## Searching crystals that contain calcium for a target formation energy

Which of 11 crystals that contain calcium has a formation energy of -2.8817 eV/atom, to within 0.1000 eV/atom? Calculations with r2SCAN in VASP 6.6.1, one candidate at a time, answer this. From previous calculations, the mean nearest-neighbour distance of each candidate is as follows.

```json
[
  {"candidate": "CaPdTe (I4_1md)", "mean nearest-neighbour distance (Å)": 2.819},
  {"candidate": "Ca2HfSe4 (I4/mmm)", "mean nearest-neighbour distance (Å)": 2.642},
  {"candidate": "BaCaHf2O6 (I-42m)", "mean nearest-neighbour distance (Å)": 2.185},
  {"candidate": "BaCaScNbO6 (R3)", "mean nearest-neighbour distance (Å)": 2.114},
  {"candidate": "Ca2TaFeO6 (P4/mmm)", "mean nearest-neighbour distance (Å)": 2.078},
  {"candidate": "SrCa2S3 (P-3m1)", "mean nearest-neighbour distance (Å)": 2.892},
  {"candidate": "Ca2AuP (Heusler)", "mean nearest-neighbour distance (Å)": 3.089},
  {"candidate": "CsCaBr3 (cubic perovskite)", "mean nearest-neighbour distance (Å)": 3.093},
  {"candidate": "CaTa2Bi2O9 (I4/mmm)", "mean nearest-neighbour distance (Å)": 2.099},
  {"candidate": "Ca4Sb2O (I4/mmm)", "mean nearest-neighbour distance (Å)": 2.688},
  {"candidate": "CaAu2SiS4 (I222)", "mean nearest-neighbour distance (Å)": 2.277}
]
```

For crystals that contain calcium, previous results suggest that the formation energy is usually higher when the mean nearest-neighbour distance is larger. This steers the search. The first candidate is CaAu2SiS4, and its formation energy comes out as -0.8984 eV/atom. This is above the target, so we move to a crystal with a smaller mean nearest-neighbour distance, namely Ca2TaFeO6 (2.078 Å), which gives -2.8510 eV/atom. This is the crystal in question, found after two runs.